The question in this part is which of 12 crystals that contain bismuth has a minimum direct gap of 3.098 eV, within 0.100 eV, where the minimum direct gap is calculated for one candidate at a time with r2SCAN+rVV10 in VASP 6.6.1. The geometries were not relaxed as part of these calculations, but had been relaxed beforehand with PBE. The following table gives the mean atomic mass of each candidate, which was known before the search.

| candidate | mean atomic mass (u) |
|---|---|
| CsBiF6 (R-3) | 56.98 |
| RbBiF6 (R-3) | 51.05 |
| KSn2BiO6 (Amm2) | 58.15 |
| Zr2Rh2BiSb (R3m) | 119.83 |
| NaLaBiI (P4/mmm) | 124.44 |
| Mn2BiCl (P-6m2) | 88.58 |
| KTi2BiO6 (Pmm2) | 43.98 |
| Li2NbBiO6 (R3) | 41.18 |
| TaPb2BiS6 (C2/m) | 99.67 |
| KSn2BiO6 (Pmm2) | 58.15 |
| Li2BiSbO6 (P4/m) | 44.06 |
| Ba2BiSbO6 (Fm-3m) | 70.14 |

Among crystals that contain bismuth, previous results suggest that when the mean atomic mass is higher, the minimum direct gap is mostly smaller, so this relation was used to select candidates. The first candidate is Zr2Rh2BiSb, whose minimum direct gap comes out as 1.571 eV. The result is too low, which points to a lower mean atomic mass. The next candidate is therefore Mn2BiCl, with a mean atomic mass of 88.58 u, and it gives 0.361 eV. Against the rule of thumb, Mn2BiCl moved the result further from the target, which shows that the mean atomic mass alone does not decide the outcome, and the search goes on. Since the result is too low, I chose a crystal with a lower mean atomic mass next, namely KTi2BiO6 (43.98 u), and it gives 3.474 eV. Drawing a straight line through the last two results, the target would be reached at a mean atomic mass of about 49.37 u, so the nearest remaining candidate, RbBiF6 (51.05 u), was calculated next and gives 3.394 eV. From a linear estimate based on the last two results, the target lies at a mean atomic mass of about 77.21 u. I therefore chose Ba2BiSbO6, the nearest remaining candidate with 70.14 u, which gives 3.096 eV. That is within the tolerance, which identifies this crystal as the one being searched for.